For HgO (rock salt) I look for the pressure that brings the density to 13.317 g/cm³ within 0.060 g/cm³. The runs are MS1 calculations done in VASP 6.6.1. I can only run calculations at the following settings: 0, 4, 8, 12 and 16 GPa.

Beginning with 0 GPa, I get 12.278 g/cm³. With the value too low at this point, I use the fact that pressure raises the density. Accordingly I run 4 GPa next, which gives 12.651 g/cm³.

From the last two runs, a straight line points to about 11.1 GPa. At 12 GPa, the nearest available setting, the result is 13.287 g/cm³. This is within the tolerance, so I stop here.